# Screening crystals of two elements for a given elastic constant C44

Among 13 crystals of two elements, we look for one with an elastic constant C44 of 122 GPa, within 5 GPa. Each candidate is calculated in turn with AM05 in SIESTA.

Known from earlier work, the mean nearest-neighbour distance of each candidate is shown below.

\begin{tabular}{lr}
\hline
candidate & mean nearest-neighbour distance (Å) \\
\hline
TiO (Pm-3m) & 2.0206 \\
SrHg (CsCl type) & 3.3524 \\
MoC (rock salt) & 2.1663 \\
ScAg (CsCl type) & 2.9299 \\
InN (wurtzite) & 2.1716 \\
OsSi (P2\_13) & 2.3833 \\
RuSi (P2\_13) & 2.3854 \\
Fe3Au (Cu3Au type) & 2.6233 \\
NaAg (CsCl type) & 3.0492 \\
LuAu (CsCl type) & 3.0115 \\
InN (zinc blende) & 2.1777 \\
NaSn3 (Cu3Au type) & 3.3270 \\
NaIn2 (P6/mmm) & 3.1094 \\
\hline
\end{tabular}

The choice of candidate follows a pattern seen earlier for crystals of two elements. Where the mean nearest-neighbour distance is larger, the elastic constant C44 is mostly lower. Starting with NaAg, we obtain an elastic constant C44 of 24 GPa. Too low. The next candidate should have a smaller mean nearest-neighbour distance, so we take MoC (2.1663 Å). Its result is 122 GPa. The search stops here, since this crystal meets the requirement. It took two runs.